### Candidates among titanium-doped crystals that contain oxygen for a required gap between filled and empty levels

Which of 11 titanium-doped crystals that contain oxygen has a gap between filled and empty levels of 0.43 eV, within 0.10 eV? The gap between filled and empty levels is calculated with PBE in VASP 6.6.1, one candidate at a time. For each candidate, the change in volume per atom from earlier calculations is given in the table below.

```
candidate  crystal structure                                                               defect  change in volume (%)
ZrO2                P4_2/nmc                                           Ti-doped, cell of 24 atoms                -2.413
NbMnO4                  Cmmm                                           Ti-doped, cell of 24 atoms                -1.541
AlGaO3                   R3c                                           Ti-doped, cell of 40 atoms                 0.699
MgTa2O6             P4_2/mnm                                           Ti-doped, cell of 36 atoms                -0.573
ZrSiO4                 I-4m2  Ti-doped, −3.6% biaxial strain in the (001) plane, cell of 30 atoms                -1.640
Zr3HfO8                P-42m                                           Ti-doped, cell of 24 atoms                -2.398
Sc2Si2O7                C2/m                                           Ti-doped, cell of 33 atoms                -0.813
YAlO3                   Imma                                           Ti-doped, cell of 40 atoms                -0.681
LuAlO3                   R3m                                           Ti-doped, cell of 35 atoms                -2.230
Al2GaInO6                 R3                                           Ti-doped, cell of 40 atoms                -1.000
ScFeBi2O6                 R3                                           Ti-doped, cell of 40 atoms                 0.273
```

For titanium-doped crystals that contain oxygen, a smaller gap between filled and empty levels has mostly been found together with a larger change in volume per atom in earlier results, and candidates are chosen on this basis. The search is begun with Ti-doped AlGaO3, for which 0.00 eV is obtained. Since the result is too low, a smaller change in volume per atom is required. The candidate Ti-doped ScFeBi2O6 (0.273 %) gives 0.00 eV. The value falls short of the target. Next, Ti-doped MgTa2O6 is chosen for its smaller change in volume per atom (-0.573 %), and 0.00 eV is obtained. As the value lies below the target, Ti-doped Sc2Si2O7 is selected, having a smaller change in volume per atom of -0.813 %. It gives 0.46 eV. This crystal is accordingly taken as the one that was looked for, and no further crystals are examined.